The aim is to find the biaxial strain in the (001) plane at which the volume per atom of Sr3HfTi2O9 (P4/mmm) reaches 12.94 Å³, to within 0.03 Å³. This is answered with PBE calculations in Quantum ESPRESSO 7.5. The set of permitted settings is limited to -1, 0, +1 and +2 %, and any run must use one of these.

A first calculation at −1 % returns 12.77 Å³. The value so far is too low. Since stretching a crystal usually gives it more volume, the next setting lies on the side this indicates, and 0 % gives 12.96 Å³. This falls within tolerance, so the search is complete after two runs.